The question considered here is which share of Se replaced by S brings the maximum zone-centre vibration frequency of PbSe2 (I4/mcm) to 450.3 cm⁻¹, to within 8.0 cm⁻¹. It is answered by calculations in VASP 6.6.1 with BEEF-vdW. Runs were possible at 0, 25, 50, 75 and 100 % only, and the discussion below is confined to these settings.

Beginning at 0 %, the first run returns 253.8 cm⁻¹.
With the initial run placed at the end of the range and its result lying below the target, every remaining candidate setting lies on a single side. Of these, 50 % is taken next, and it gives 364.1 cm⁻¹.
A linear estimate based on the last two runs places the target near 89 %. The closest setting that can be used is 100 %, and there the result is 474.5 cm⁻¹.
As the target is enclosed by the results at 50 % and 100 %, the search continues at 75 %, which lies within this interval, and gives 454.5 cm⁻¹.
The result at 75 %, 454.5 cm⁻¹, lies within the tolerance of the target, so that four runs suffice.